At which strain along [110] under uniaxial stress does the mean nearest-neighbour distance of Ba2TiSnO6 (Fm-3m) reach 2.1649 Å, within 0.0010 Å? Calculations with rigid-ion Morse in LAMMPS answer this. Runs can be performed at -3, -2, -1 and 0 % and at no other setting.

The search begins at 0 %, giving 2.1746 Å. The current value is too high. It is known that stretching a crystal usually moves its atoms apart, so the search moves to −1 % and obtains 2.1649 Å. The result is within the tolerance, so the search stops here, after two runs.